**Finding the thickness of a film with (100) faces that gives TiW2 (Fmmm) a set work function**

The task: find the thickness of a film with (100) faces that gives TiW2 (Fmmm) a work function of 4.13 eV, within 0.03 eV. We calculate with r2SCAN+rVV10 in VASP 6.6.1. All structures are first relaxed with PBE. Only then do we compute the values. The runs exist for 4.8, 6.3, 7.9 and 9.5 Å, and for no other settings.

Run one uses 9.5 Å and yields 4.20 eV. The first run used a setting at one end of the range and gave a value that is too high. Only settings on one side remain. The next run therefore uses 6.3 Å, which gives 3.99 eV. The target falls between the runs at 6.3 Å and 9.5 Å. We test 7.9 Å in between. The result is 4.11 eV. This is close enough. We end the search here.